**Tuning the density of AlInTe2 (R-3m) by strain along [11-20] under uniaxial stress**

This search looks for the strain along [11-20] under uniaxial stress that gives AlInTe2 (R-3m) a density of 5.791 g/cm³, within 0.004 g/cm³. All runs use PET-MAD-S 1.6 in UPET. Calculations can be done for -2.4, -1.2, 0, +1.2 and +2.4 % and for no other settings.

The search starts at -2.4 %, which gives 5.811 g/cm³.

The result is too high. From physics, stretching a crystal usually lowers its density. That points to -1.2 % as the next setting. -1.2 % gives 5.790 g/cm³. The target was 5.791 g/cm³. This result is within the tolerance. No further runs are needed.